The aim is to find the biaxial strain in the (0001) plane at which the mean nearest-neighbour distance of Sn2SeS3 (P3m1) reaches 2.6193 Å within 0.0010 Å. Each run uses PBE+D3(BJ) in GPAW 26.7.0. Only the settings -1, -0.5, 0, +0.5 and +1 % are available for calculation.

A first calculation at +0.5 % gives 2.6138 Å.

The last result was too low. The relevant physical fact is that stretching a crystal usually moves its atoms apart. Accordingly, +1 % was chosen next. This run gave 2.6189 Å.

This is within the tolerance. The search is complete.